Target: volume per atom of MgO (rock salt) equal to 9.517 Å³, tolerance 0.009 Å³. Variable: biaxial strain in the (001) plane. Method: MACE-MPA-0. Program: MACE 0.3.16. Runs are available only at the following settings: -1.5, -1, -0.5 and 0 %.

At -0.5 %, the calculated value is 9.576 Å³. Because stretching a crystal usually gives it more volume, and the value obtained so far is too high, the search moves to -1 %. This run gives 9.513 Å³. This is within the tolerance, and the search ends. Interpolating between the calculated points, 9.517 Å³ corresponds to a setting of about -0.968 %.